# Crystals that contain molybdenum with a prescribed formation energy

This entry seeks, among 8 crystals that contain molybdenum, one with a formation energy of -1.814 eV/atom, within 0.070 eV/atom. The formation energy is calculated for one candidate at a time with r2SCAN in VASP 6.6.1. Known values of the mean nearest-neighbour distance from earlier calculations are collected for all candidates here.

<table>
<tr><th>candidate</th><th>structure</th><th>mean nearest-neighbour distance (Å)</th></tr>
<tr><td>Ta2VMoC2</td><td>P3m1</td><td>2.1261</td></tr>
<tr><td>ReMoO6</td><td>P4/mbm</td><td>1.8800</td></tr>
<tr><td>NbMo</td><td>Imm2</td><td>2.7483</td></tr>
<tr><td>CoCuMo2</td><td>P3m1</td><td>2.5957</td></tr>
<tr><td>VMoN2</td><td>Pmm2</td><td>2.1071</td></tr>
<tr><td>TaMoCN</td><td>R-3m</td><td>2.1660</td></tr>
<tr><td>In3WMo2O12</td><td>C2/m</td><td>1.9814</td></tr>
<tr><td>Ni5IrWMo</td><td>Amm2</td><td>2.5184</td></tr>
</table>

The choice is guided by earlier results for crystals that contain molybdenum: those with a larger mean nearest-neighbour distance mostly have a higher formation energy.

The first candidate is VMoN2, with a formation energy of -0.933 eV/atom. With the result too high, ReMoO6 is chosen for its smaller mean nearest-neighbour distance of 1.8800 Å. It returns -1.856 eV/atom. That value meets the target of -1.814 eV/atom, so this crystal is the one looked for.